### Adjustment of pressure to set the mean nearest-neighbour distance of Ni2SiGe (P2_1/m)

Calculations with PBE in the unnamed code were used to find the pressure giving Ni2SiGe (P2_1/m) a mean nearest-neighbour distance of 2.298 Å, within 0.001 Å. Only the settings 0, 2, 4, 6 and 8 GPa were available for the runs.

At 0 GPa, the first run gave 2.316 Å. Because pressure usually brings the atoms closer together and the value so far was too high, the setting 4 GPa was tried next. It gave 2.302 Å. A straight line through the last two runs reached the target at about 5.1 GPa. The nearest setting available, 6 GPa, gave 2.296 Å. Neither 4 GPa nor 6 GPa, adjacent among the available settings, gave a result within the tolerance, although 2.298 Å lay between their results. Interpolating linearly between the two suggested about 5.3 GPa. The better result came from 6 GPa, with 2.296 Å.